Finding the biaxial strain in its plane that sets the mean nearest-neighbour distance of NiCl2 (single layer)

This search looks for the biaxial strain in its plane at which the mean nearest-neighbour distance of NiCl2 (single layer) comes to 2.3779 Å, within 0.0020 Å. Each run uses PBEsol in GPAW. Only the values -1.2, 0, +1.2 and +2.4 % can be sampled in the calculations.

At 0 %, the first run gives 2.3566 Å. The last value was too low. It is known that stretching a crystal usually moves its atoms apart. This points to +1.2 % as the next setting. The run gave 2.3672 Å. A straight line through the last two runs reaches the target at about +2.4 %. The nearest available setting is +2.4 %, which gives 2.3784 Å. This value is close enough to the target. The search is complete after three runs.